Finding the share of Pd replaced by Ag that gives HfAlPd (half-Heusler) a chosen distance to the site's neighbours

For HfAlPd (half-Heusler), we look for the share of Pd replaced by Ag that brings the distance to the site's neighbours to 2.7361 Å, allowing a tolerance of 0.0008 Å. Each run is a MACE-MPA-0 calculation in MACE. We are restricted here to a fixed set of settings, namely 0, 6.25, 12.5 and 25 %.

A first run at 12.5 % gives a value of 2.7375 Å. The value is above the target. With only one run we cannot yet tell the direction, so we try 6.25 % next, which gives 2.7356 Å. This is within the tolerance, so the search ends here. If we interpolate between the runs, the value 2.7361 Å itself lies at about 7.89 %.